**Finding the strain along [100] under uniaxial stress at which AgW2 (Fmmm) reaches a given transverse strain**

To find the strain along [100] under uniaxial stress that gives AgW2 (Fmmm) a transverse strain of -0.6 % within 0.1 %, I ran EAM calculations in LAMMPS. The available settings for runs are -1.5, -0.75, +0.75 and +1.5 %, and no others.

I started at -1.5 %, which gives 0.5 %.

The value so far is too high. Since a crystal that is stretched in one direction usually shrinks across it, the next run was +0.75 %, which gave -0.2 %.

The linear estimate from the last two runs is about +2.04 %. The closest setting available is +1.5 %, giving -0.5 %.

The result is within the tolerance. The search is finished after three runs.

Below is each run mentioned so far, in the sequence in which it was carried out.

```json
[
  {"strain (%)": -1.5, "transverse strain (%)": 0.5},
  {"strain (%)": 0.75, "transverse strain (%)": -0.2},
  {"strain (%)": 1.5, "transverse strain (%)": -0.5}
]
```